Using VASP 6.6.1 with PBEsol, we search for the biaxial strain in the (010) plane that brings the density of PtIrSiGe (Pm) to 13.57 g/cm³ within 0.02 g/cm³. The accessible settings are restricted to -1.5, -0.75, 0, +0.75 and +1.5 %.

We begin at 0 % and obtain 13.41 g/cm³.

Because stretching a crystal usually lowers its density, a value that is too low points to −1.5 %. It gives 13.61 g/cm³.

Since the results at −1.5 % and 0 % enclose the target, we calculate at −0.75 % and obtain 13.51 g/cm³.

No available setting reaches the target of 13.57 g/cm³ within tolerance. The results for the neighbours −1.5 % and −0.75 % lie on either side, with −1.5 % closest at 13.61 g/cm³. A straight line between them meets the target at about −1.20 %.